The question is this. At which share of O replaced by S does the maximum zone-centre vibration frequency of YAuO2 (R-3m) reach 600.75 cm⁻¹, within 10.00 cm⁻¹? Calculations with r2SCAN in the unnamed code will answer it. Only the settings 0, 25, 50 and 100 % can be computed. Values between them are not available.

The first run, at 100 %, gives 403.20 cm⁻¹. The value from the first run is too low. That run used the outermost setting, so nothing lies further in that direction. We therefore turn to 50 %, and obtain 539.74 cm⁻¹. Drawing a straight line through the last two points, we expect the target near 28 %. The run at 25 %, the nearest setting, gives 604.26 cm⁻¹. The target of 600.75 cm⁻¹ is thus met. The search required three runs.